We look for a crystal among 11 crystals of space group Pmmm that contain oxygen with a band gap of 0.86 eV, to within 0.10 eV. Each run covers one candidate, with PBEsol in GPAW 26.7.0.

The table lists the formation energy of each candidate as obtained in earlier calculations.

```
candidate   formation energy (eV/atom)
BaSrCeSnO6                       −2.71
Ba2YCu3O7                        −1.87
Si3SnO8                          −2.33
Si2SnPbO8                        −1.86
MgZnCu2O4                        −1.27
Mg2Zn3CdO6                       −1.74
HfV3O8                           −2.56
BaSrZrRuO6                       −2.61
BaSrZrSnO6                       −2.85
HfGeSn2O8                        −2.14
HfSnO4                           −2.63
```

The choice is guided by earlier results for crystals of space group Pmmm that contain oxygen: there, a higher formation energy mostly means a smaller band gap. We start with HfGeSn2O8. Its band gap comes out as 1.24 eV. Too high. We move to a higher formation energy and take Si2SnPbO8 (−1.86 eV/atom), which gives 0.88 eV. This crystal is therefore the one looked for. Search complete after two runs.